Matching a target ionisation energy among films with (001) faces

We look for an ionisation energy of 7.9 eV, within 0.1 eV, among 10 films with (001) faces. Each candidate is calculated in turn with HSE06 in VASP. These values rest on structures relaxed earlier with r2SCAN.

The band gap of each candidate is known from earlier calculations:

```
candidate     crystal structure    film  band gap (eV)
YWN3(001)                  C2/c   8.7 Å          2.570
Cd3Se2S(001)               Immm  17.7 Å          0.225
RuS2(001)                  Pa-3   8.4 Å          1.935
KTcO4(001)               I4_1/a   9.4 Å          4.836
Cu2S(001)              P4_32_12  10.4 Å          2.182
In2AsP(001)               P2_13   3.7 Å          2.485
TiO2(001)                  C2/m  12.5 Å          4.023
SnSe(001)             rock salt  12.0 Å          1.078
PbSe(001)             rock salt   6.2 Å          1.949
PbS(001)              rock salt  14.9 Å          1.366
```

Earlier results for films with (001) faces show that those with a larger band gap mostly have a higher ionisation energy. This guides the choice of the next candidate.

The first candidate is SnSe(001), with an ionisation energy of 4.5 eV. Too low, so a larger band gap is wanted next. TiO2(001), with 4.023 eV, gives 7.9 eV. Since this lies within the tolerance, the search ends with this crystal.